This section identifies a crystal among 9 crystals of space group R3m whose effective hole mass equals 0.5 mₑ within 0.1 mₑ. Each candidate is calculated in turn with PBE in Quantum ESPRESSO. The table below gives the band gap of every candidate from earlier calculations.

<table>
<tr><th>candidate</th><th>band gap (eV)</th></tr>
<tr><td>NaCNO</td><td>4.436</td></tr>
<tr><td>Mg2Zn5CdTe8</td><td>0.920</td></tr>
<tr><td>Ga7As6P</td><td>0.296</td></tr>
<tr><td>CaTiO3</td><td>2.476</td></tr>
<tr><td>InBSbP</td><td>0.482</td></tr>
<tr><td>Zn4Te3Se</td><td>0.612</td></tr>
<tr><td>Zn7Se5S2</td><td>1.184</td></tr>
<tr><td>Al5Sb2As3</td><td>0.473</td></tr>
<tr><td>Li2Zn2AsP</td><td>0.918</td></tr>
</table>

The choice follows a trend from earlier results: among crystals of space group R3m, a larger band gap mostly comes with a larger effective hole mass.

1. We start with Zn4Te3Se and obtain an effective hole mass of 0.2 mₑ.
2. A larger band gap should raise the result, so we calculate Zn7Se5S2, with 1.184 eV, and find 0.3 mₑ.
3. From a straight line through the two most recent results, the target corresponds to a band gap of about 2.328 eV. The closest remaining crystal is CaTiO3 (2.476 eV), with a result of 1.3 mₑ.

The results to date and the search rule narrow the band gap of the wanted crystal to the range from 1.184 eV to 2.476 eV. No candidate that we have not yet tried falls within it, so the search stops after three runs. The closest value comes from Zn7Se5S2, at 0.3 mₑ.